**A target transverse speed of sound among crystals of space group Pmmm that contain tungsten**

Among 8 crystals of space group Pmmm that contain tungsten, we look for one with a transverse speed of sound of 2.028 km/s, to within 0.070 km/s. Each candidate is calculated in turn, with PET-OMAD-S in UPET.

Here is the mean nearest-neighbour distance for each candidate, taken from earlier calculations.

| candidate | mean nearest-neighbour distance (Å) |
|---|---|
| HfWSiC | 2.391 |
| TiTaW2 | 2.752 |
| HfPdWSi | 2.713 |
| HfWO4 | 2.024 |
| W2SiGeO8 | 1.877 |
| TiNbAl12W2 | 2.674 |
| ZrWSi2 | 2.620 |
| TaW2Mo | 2.743 |

The choice is guided by earlier results for crystals of space group Pmmm that contain tungsten, in which those with a larger mean nearest-neighbour distance mostly have a lower transverse speed of sound.

1. Starting with TiTaW2, we get 1.760 km/s.
2. Too low, so we move to a smaller mean nearest-neighbour distance and try TiNbAl12W2 (2.674 Å), which gives 3.813 km/s.
3. Drawing a straight line through the two latest results, we expect the target near a mean nearest-neighbour distance of 2.742 Å. We take TaW2Mo (2.743 Å) and get 2.399 km/s.

Let's close this search. Our rule and the runs so far tell us the right crystal should sit between 2.743 Å and 2.752 Å in mean nearest-neighbour distance. There is no remaining candidate in that interval. Of everything we computed, TiTaW2 came closest, with 1.760 km/s.